# Setting the band gap of TaNbAl2O8 (Cm) through the strain along [100] under uniaxial stress

Using PBE in CP2K 2026.2, I looked for the strain along [100] under uniaxial stress that brings the band gap of TaNbAl2O8 (Cm) to 2.999 eV, to within 0.005 eV. The crystal structures were relaxed beforehand with a different method, PBEsol. Keep in mind that we can run it at 0, +1, +2 and +3 %, and at no other setting.

The first run was at 0 %, with a result of 3.107 eV.

Next comes +1 %, with a result of 3.061 eV. The reason for this choice is that the first run, at an end of the available settings, gave a value that was too high, which leaves only one side open.

The linear estimate from the two latest runs is about +2.3 %. At +2 %, the nearest setting available, the result was 3.026 eV.

Drawing a straight line through the last two results puts the target at roughly +2.8 %. The closest setting I could use was +3 %, and it gave 3.000 eV.

This result is close enough to 2.999 eV, so no further runs are needed. The search took four runs in total.

The table below lists every run from the steps above, in the order they were done.

| strain (%) | band gap (eV) |
|---|---|
| 0 | 3.107 |
| 1 | 3.061 |
| 2 | 3.026 |
| 3 | 3.000 |